The question was which biaxial strain in the (001) plane brings the strain normal to the plane of CsAu (CsCl type) to -0.58 %, give or take 0.10 %. I answered it with PBEsol runs in Quantum ESPRESSO 7.5. Keep in mind that the settings are limited to -1, -0.5, +0.5 and +1 %.

First I tried +1 %. The result was -1.05 %. The value is too low. From physics, a crystal that is stretched in a plane usually gets thinner across it. So the next run uses -0.5 %. The result is 0.54 %. From the last two runs, a linear estimate gives roughly +0.56 %. So I ran +0.5 %, the nearest setting. That gave -0.53 %. This lies within the tolerance of the target. The search took three runs.